The question addressed here is which of 14 crystals that contain indium reaches a band gap of 2.085 eV, allowing a deviation of 0.070 eV. Candidates were calculated singly with PBEsol in Quantum ESPRESSO. All calculations start from structures relaxed with LDA.

The mean atomic mass is available for all candidates and is tabulated here.

```
candidate,mean atomic mass (u)
InAgSn (Cm),114
ScInN2 (C2/m),47
Ga4InN5 (R3m),46
AlGaIn2SbAs3 (Pmm2),84
Al2In2Sb3As (R3m),90
InAlN2 (R-3m),42
GaInB2Sb2P2 (P3m1),64
InBAs2 (R3m),69
AlIn2Sb3 (P3m1),104
InTlSe2 (I4/mcm),119
GaInSb2 (R3m),107
ScInN2 (R-3m),47
GaInSbAs (R3m),95
Sc3GaIn2N6 (C2/m),43
```

The selection is guided by earlier results for crystals that contain indium: in these, a higher mean atomic mass mostly goes with a smaller band gap. A first calculation on GaInSbAs yields 0.000 eV. The next candidate is InAlN2, selected for its lower mean atomic mass of 42 u, since the previous value was too low. Its result is 2.075 eV. Since the value is within the tolerance, this crystal is identified as the one sought, and no further candidates need to be examined.